Out of 12 crystals that contain gallium, we want the one with a longitudinal speed of sound of 6.4 km/s, within 0.1 km/s. Candidates are calculated in turn with SevenNet-0, using SevenNet.

For each candidate, the mean nearest-neighbour distance is already known from earlier calculations, as listed here.

```
candidate          mean nearest-neighbour distance (Å)
AlGa2InO6 (Cm)                                  1.9001
AlGa2InSb4 (Pmm2)                               2.7235
Al2Ga4As3P3 (Cm)                                2.4054
Mg2GaAgS4 (I-42m)                               2.3853
Sc2AlGaSiO8 (Cm)                                1.8821
LuAl2GaO6 (R3)                                  1.9316
Ga3InSb2P2 (Cm)                                 2.4897
YZnGaO4 (R3m)                                   2.0103
GaAlN2 (P3m1)                                   1.9239
LaGa2Ag3O6 (C2/m)                               2.0981
YGaN2 (R-3m)                                    2.2736
AlGaInP3 (P3m1)                                 2.4142
```

Earlier results for crystals that contain gallium show that those with a larger mean nearest-neighbour distance mostly have a lower longitudinal speed of sound. We use this to choose the next candidate.

The first candidate is Mg2GaAgS4, and its longitudinal speed of sound comes out as 4.9 km/s. That is too low, so the next pick has a smaller mean nearest-neighbour distance: YZnGaO4, at 2.0103 Å. It gives 6.4 km/s. That matches the target 6.4 km/s within the tolerance, so this is the crystal we wanted.